# Finding a crystal with a given mean nearest-neighbour distance among crystals of space group P3m1

The aim was to find, among 8 crystals of space group P3m1, one whose mean nearest-neighbour distance is 2.776 Å to within 0.010 Å, calculating candidates one after another with PW91 in GPAW. Below, each candidate is shown with its known mean atomic mass.

```
candidate	mean atomic mass (u)
Hg4TeSeS2	134.13
GaInN2	53.14
InAuPdSb	134.99
GaInAs2	83.60
In2AsP	83.88
GaInSb2	107.02
NbWMo	124.23
GaInP2	61.62
```

The choice is guided by earlier results for crystals of space group P3m1, in which a higher mean atomic mass mostly came with a larger mean nearest-neighbour distance. Starting with In2AsP, we obtain 2.604 Å. As this falls short of the target, we moved to GaInSb2, a crystal with a higher mean atomic mass (107.02 u), which gives 2.735 Å. Since the result is too low, we chose NbWMo, whose mean atomic mass is higher at 124.23 u, and obtained 2.770 Å. That is close enough to the target, 2.776 Å, and the search ends with this crystal after three runs.